At which pressure does the maximum atomic spin moment of NaMnPO4 (Pnma) come to 4.085 μB, within 0.004 μB? We answer this with r2SCAN+rVV10 runs in the unnamed plane-wave code. The setup allows runs at 0, 3, 6, 9 and 12 GPa and at no other settings.

Starting point 9 GPa. Result: 4.103 μB. Above target, direction unknown. Second run at 3 GPa: 4.147 μB. The linear estimate from the last two runs points to 11.5 GPa. We run at 12 GPa, the closest setting we have, and get 4.083 μB. That is within the tolerance. The search takes three runs in total.

The following table collects the runs above in chronological order.

```
pressure (GPa)  max. spin moment of an atom (μB)
9                                          4.103
3                                          4.147
12                                         4.083
```